### Searching crystals of space group P-3m1 for a chosen elastic constant C33

The question is which of 14 crystals of space group P-3m1 has an elastic constant C33 of 621.52 GPa, within 20.00 GPa. We calculate the elastic constant C33 one candidate at a time, with PET-OMat-S in UPET. The table below gives the mean nearest-neighbour distance of the candidates, as found in earlier calculations.

| candidate | mean nearest-neighbour distance (Å) |
|---|---|
| Nb2SiN3 | 2.0743 |
| NbMnP2 | 2.4079 |
| Fe2N3 | 1.7012 |
| VCrAs2 | 2.5063 |
| AlAgTe2 | 2.8983 |
| Co6Cu | 2.4547 |
| Al2GaAs3 | 2.6607 |
| Li4ZnFeO4 | 1.9892 |
| Zn2SnS3 | 2.6317 |
| Mg3Sb2 | 2.9048 |
| Ta4V6GaSi | 2.5932 |
| MgMnTe2 | 2.9382 |
| Al6Co3Ni2Ag | 2.4731 |
| Cs4AgRhC4 | 2.2671 |

In earlier results for crystals of space group P-3m1, the mean nearest-neighbour distance and the elastic constant C33 mostly move in opposite directions: a larger mean nearest-neighbour distance tends to come with a lower elastic constant C33. This informs which candidate we take. First we calculate NbMnP2 and obtain 349.77 GPa. The result falls short of the target. Next comes Fe2N3, with a smaller mean nearest-neighbour distance of 1.7012 Å, and it gives 633.56 GPa. The search is complete after two runs, since this crystal meets the requirement.